## Finding the biaxial strain in its plane that gives GaIn5Se6 (single layer) a target minimum direct gap

The question is at which biaxial strain in its plane the minimum direct gap of GaIn5Se6 (single layer) reaches 2.35 eV, within 0.03 eV. I approached it with GLLB-SC calculations in GPAW 26.7.0. Structural relaxation was carried out separately, with r2SCAN, prior to these calculations. Please keep in mind that only -1.5, -0.75, 0, +0.75 and +1.5 % can be computed. Intermediate settings are not accessible.

At −1.5 %, the calculation gives 3.03 eV.

An extreme setting was used first, and the value it produced is too high. The remaining options are all on one side, so the next run is at −0.75 %, with the result 2.85 eV.

Linearly, the target would be reached at about +1.33 %. The nearest setting available is +1.5 %, and it yields 2.33 eV.

That is close enough to the target of 2.35 eV, and the search concludes after three runs.

For reference, the table below lists all runs described above, in the order in which they were made.

| strain (%) | minimum direct gap (eV) |
|---|---|
| −1.5 | 3.03 |
| −0.75 | 2.85 |
| 1.5 | 2.33 |